### A search among crystals that contain phosphorus for a prescribed density

Using CP2K at the optB88-vdW level, we calculate the density of 12 crystals that contain phosphorus one at a time until a value of 3.876 g/cm³, within 0.200 g/cm³, is found.

For each candidate, the mean atomic mass is available in advance and is shown below.

| candidate | mean atomic mass (u) |
|---|---|
| In2PN (P3m1) | 68.7 |
| Al2GaP3 (I-4m2) | 36.1 |
| CdSnAsP (Cc) | 84.3 |
| Al5Ga2As6P (Cm) | 53.9 |
| Nb3AsP2 (C2) | 69.3 |
| In4As3P (Cm) | 89.4 |
| CaP3 (C2/m) | 33.2 |
| TaP (rock salt) | 106.0 |
| SrLiP (P6_3/mmc) | 41.8 |
| AlBP2 (C2/m) | 24.9 |
| BaLiP (P6_3/mmc) | 58.4 |
| B2PN (R3m) | 16.7 |

Earlier results for crystals that contain phosphorus indicate that those with a higher mean atomic mass mostly also have a higher density, and this trend guides the choice of candidates.

1. The search starts with TaP, yielding 10.789 g/cm³.
2. As this exceeds the target, a crystal with a lower mean atomic mass is chosen next: AlBP2, with 24.9 u, which gives 2.778 g/cm³.
3. The last two results, joined by a straight line, point to a mean atomic mass of about 36.0 u. Among the candidates left, Al2GaP3 is nearest, with 36.1 u, and gives 2.872 g/cm³.
4. Since the result lies below the target, the next candidate should have a higher mean atomic mass. The choice is Al5Ga2As6P (53.9 u), giving 3.855 g/cm³.

Agreement with 3.876 g/cm³ is achieved within the tolerance, identifying this crystal as the one sought.